Among 9 crystals that contain sulfur, one with a band gap of 2.5 eV ± 0.1 eV is to be found. WC calculations in GPAW are made for one candidate at a time. Prior to these calculations, the structures were relaxed with r2SCAN.

Already available for all candidates is the mean atomic mass, as listed below.

```
candidate,mean atomic mass (u)
AgGaS2 (P-4m2),60.4
Zr3Hf3SN6O2 (Cm),63.8
GeSn3S8 (C2),57.1
Mg2SeS (Ima2),39.9
Mg2GaAgSe2S2 (Pmn2_1),56.0
Mg2GaAgS4 (Pmn2_1),44.3
YTlS2 (R-3m),89.4
Ba2Cu2CS (P-6m2),74.3
AlGa3Cd2S8 (C2),51.2
```

Earlier results for crystals that contain sulfur show that those with a higher mean atomic mass mostly have a smaller band gap. This was used to guide the choice of candidates.

Zr3Hf3SN6O2 is calculated first, and its band gap comes out as 1.2 eV.

With the result below the target, Mg2GaAgS4 is calculated next, as its mean atomic mass of 44.3 u is lower. This yields 2.2 eV.

The value lies below the target, and a candidate with a lower mean atomic mass is taken: Mg2SeS (39.9 u), which gives 2.6 eV.

This crystal matches the target of 2.5 eV within the tolerance and is taken as the result of the search.